Which biaxial strain in the (001) plane gives W4Se3S5 (Pm) a volume per atom of 17.11 Å³, within 0.03 Å³? Runs with PET-OMAD-S+D3(BJ) in UPET settle the question. Calculations are available only at the following settings: -1, -0.5, 0, +0.5 and +1 %.

Starting at +0.5 %, the value comes out as 17.52 Å³. Because stretching a crystal usually gives it more volume and the value so far is too high, 0 % is the setting to try next. It gives 17.39 Å³. The last two runs, joined by a straight line, meet the target at about -1.08 %. The run at -1 %, the nearest available, gives 17.11 Å³. The target of 17.11 Å³ is thus met within the tolerance, and the search stops here.

The runs described above are listed below in the order in which they were made.

| strain (%) | volume per atom (Å³) |
|---|---|
| 0.5 | 17.52 |
| 0 | 17.39 |
| -1 | 17.11 |